Searching crystals that contain germanium for a target effective hole mass

Among 8 crystals that contain germanium, we look for an effective hole mass of 1.769 mₑ, within 0.040 mₑ. One candidate at a time, r2SCAN calculations in VASP 6.6.1 give the effective hole mass. A relaxation with rev-vdW-DF2 provides the crystal structures for these calculations. We start from the minimum direct gap of each candidate, which earlier calculations provide. These values appear in the table below.

| candidate | structure | minimum direct gap (eV) |
|---|---|---|
| Ge4Te3S | Pm | 0.4 |
| Ga2Ge2O5 | P-3m1 | 1.3 |
| GeSn4Se8S2 | P3m1 | 0.7 |
| ScGeSb3Te7 | P3m1 | 0.4 |
| GeBi2Sb2Te7 | P-3m1 | 0.4 |
| MgGeO2 | Cm | 2.3 |
| GeBi2Sb2S7 | P3m1 | 0.7 |
| GeBi2Sb2Te7 | P3m1 | 0.4 |

Earlier results for crystals that contain germanium show that those with a larger minimum direct gap mostly have a larger effective hole mass. We use this to guide the choice.

1. We begin with GeBi2Sb2S7 and obtain an effective hole mass of 0.361 mₑ.
2. The value falls short, and MgGeO2 (minimum direct gap 2.3 eV, which is larger) comes next, giving 1.764 mₑ.

The search therefore ends with this crystal as the one we are looking for.